Finding the biaxial strain in the (001) plane that gives Si4GeSnN8 (Pm) its wanted band gap

Which biaxial strain in the (001) plane gives Si4GeSnN8 (Pm) a band gap of 2.67 eV, within 0.01 eV, is the question here, and calculations with PBE in CP2K settle it. Runs are available at -0.5, 0, +0.5 and +1 % and at no other settings.

A first run at −0.5 % returns 2.70 eV.

With the first run at the edge of the range and its value too high, every remaining candidate lies on one side. The search turns to +0.5 % and obtains 2.63 eV.

A straight line through the last two runs reaches the target at about −0.07 %. The nearest available setting is 0 %, and it gives 2.67 eV.

This is within the tolerance of the target value, so the search ends.